## Control of the biaxial strain in the (001) plane to set the in-plane stress of Ti4Al4NiCu3 (Pm)

For Ti4Al4NiCu3 (Pm), the biaxial strain in the (001) plane required for an in-plane stress of 1.99 GPa within 0.40 GPa is located by successive PET-OMat-S runs in UPET. Calculations are available only at the following settings: -1.5, -0.75, +0.75 and +1.5 %.

Starting at -1.5 %, the calculation returns -4.09 GPa.

The result so far is too low. Given that more stretching needs more tensile stress, -0.75 % is chosen next and yields -1.96 GPa.

From a straight line through the last two runs, the target lies at about +0.64 %. The run at +0.75 %, the closest available setting, gives 1.79 GPa.

This agrees with the target within the tolerance. The search ends after three runs.

The complete run sequence, in order of execution, is given below.

```
strain (%)  in-plane stress (GPa)
-1.5                        -4.09
-0.75                       -1.96
0.75                         1.79
```